The question here is which of 8 films with (001) faces that contain bismuth has a density of states near the Fermi level of 0.51 states/eV per atom, within 0.02 states/eV per atom. The density of states near the Fermi level is calculated one candidate at a time with PBE in Quantum ESPRESSO 7.5.

The table below lists the mean nearest-neighbour distance of each candidate, taken from earlier calculations.

```
candidate          crystal structure                     film  mean nearest-neighbour distance (Å)
YBi(001)                   rock salt                   15.8 Å                                3.119
PdBi2(001)                      C2/m                   11.2 Å                                2.839
NiBi2(001)                      C2/m                    5.5 Å                                2.645
Fe2CuAuBi2(001)                    –   8 Å, Bi at the surface                                2.697
Ga3In3Bi4As2(001)                  –  15 Å, As at the surface                                2.932
LuBi(001)                  rock salt                   15.5 Å                                3.063
Ga3In3Bi4P2(001)                   –   15 Å, P at the surface                                2.894
In2Ni3Bi2(001)                  C2/m                    5.2 Å                                2.577
```

Among films with (001) faces that contain bismuth, the density of states near the Fermi level has mostly been found to decrease as the mean nearest-neighbour distance becomes larger in earlier results, so this helped decide which candidate to try next. The first calculation is for Ga3In3Bi4P2(001) and gives 0.42 states/eV per atom. This is too low, so the next candidate has a smaller mean nearest-neighbour distance: PdBi2(001), with 2.839 Å. It gives 0.50 states/eV per atom. This matches the target of 0.51 states/eV per atom within the tolerance, so the search among the crystals ends here.